This entry follows a search among 10 crystals that contain indium for a minimum direct gap of 1.666 eV, to within 0.070 eV. Each candidate was calculated in turn with PBE+U in VASP. The crystal structures were relaxed beforehand with PBEsol, a different method from the one used for the values here.

We already know the mean atomic mass for all candidates, as shown below.

```
candidate   structure  mean atomic mass (u)
ScZnInO4          R3m                    41
KZnInH6         P-6m2                    25
YIn3O6             R3                    53
GaInCu2O4       P-3m1                    47
ScIn3O6            R3                    49
KInSe2          I-42d                    78
InCuSe2         I-42d                    84
LiInSe2         I-42d                    70
Cs2InCuCl6      Fm-3m                    66
GaIn3O6            R3                    51
```

The choice is guided by earlier results for crystals that contain indium. In these, crystals with a higher mean atomic mass mostly have a smaller minimum direct gap.

First in line is YIn3O6. Its minimum direct gap is 2.203 eV.

Since the value is too high, the next candidate should have a higher mean atomic mass. That is LiInSe2, at 70 u, and it yields 1.708 eV.

At 1.708 eV, the LiInSe2 result meets the target, and two runs were needed in all.